Which of 9 lead-doped crystals has a change in volume per atom of 1.0 %, within 0.2 %? The change in volume per atom was calculated with PBE in the unnamed plane-wave code, one candidate at a time.

Below, each candidate is listed with its distance to the site's neighbours as found in earlier calculations.

| candidate | crystal structure | defect | mean distance to neighbours (Å) |
|---|---|---|---|
| Al3In2As5 | C2 | Pb-doped, cell of 30 atoms | 2.7999 |
| Li5Al4 | C2/m | Pb-doped, cell of 72 atoms | 3.0207 |
| Cs3Sb2Br9 | P-3m1 | Pb-doped, cell of 28 atoms | 2.9660 |
| AlFe2BiO6 | R3 | Pb-doped, cell of 40 atoms | 2.5409 |
| BaSrIn2O5 | Cc | Pb-doped, cell of 36 atoms | 2.8026 |
| Al2In3N5 | R3m | Pb-doped, cell of 40 atoms | 2.2476 |
| TiTaO4 | I4_1md | Pb-doped, cell of 36 atoms | 2.3686 |
| Ba2NaCu2AgO4 | P-1 | Pb-doped, cell of 30 atoms | 2.3710 |
| YbBiSb | Amm2 | Pb-doped, cell of 36 atoms | 3.5027 |

Within lead-doped crystals, the distance to the site's neighbours and the change in volume per atom have mostly moved in opposite directions in earlier results: a larger distance to the site's neighbours, a smaller change in volume per atom. That helps decide where to look.

1. Starting with Pb-doped Al3In2As5, the calculated change in volume per atom is 3.2 %.
2. Too high, so we looked for a larger distance to the site's neighbours. The choice is Pb-doped Li5Al4, whose distance to the site's neighbours is 3.0207 Å, and the result is 1.0 %.

That matches the target of 1.0 %, and the search ends with this crystal.